# Screening sheets that contain molybdenum by electron affinity

Which of 12 sheets that contain molybdenum has an electron affinity of 3.77 eV, within 0.04 eV? The electron affinity is calculated with PBE+D3(BJ) in GPAW, one candidate at a time. Each candidate's mean nearest-neighbour distance is available from earlier work, summarised here:

| candidate | form | mean nearest-neighbour distance (Å) |
|---|---|---|
| MoTe4Br | 2 layers | 2.7621 |
| CrMoGe2Te6 | single layer | 2.6035 |
| Mo2TeS3 | single layer | 2.4506 |
| WMoS4 | 2 layers | 2.4034 |
| WMoTe2Se2 | single layer | 2.6115 |
| WMoSe2S2 | 2 layers | 2.4459 |
| Mo2SeS3 | single layer | 2.4209 |
| MoS2 | turned 180°, S over S | 2.4013 |
| CdMoTeO6 | single layer | 1.8666 |
| MoTe2 | turned 180°, Te over a hollow | 2.7125 |
| V2WMoO10 | single layer | 1.7189 |
| WMoSe4 | 3 layers | 2.5299 |

Previous results for sheets that contain molybdenum point to a simple pattern. Where the mean nearest-neighbour distance is larger, the electron affinity is mostly smaller, and the search follows that. The first candidate is WMoSe2S2, with an electron affinity of 3.94 eV. That is too high, so a crystal with a larger mean nearest-neighbour distance is next: CrMoGe2Te6, whose mean nearest-neighbour distance is 2.6035 Å. It gives 4.82 eV. Contrary to the rule of thumb, CrMoGe2Te6 moved the result away from the target. Other factors besides mean nearest-neighbour distance are at work, so the search continues. The next candidate, MoTe2, has a larger mean nearest-neighbour distance of 2.7125 Å, chosen because the last result was too high. Its result is 3.79 eV. That is a match, which ends the search after three runs.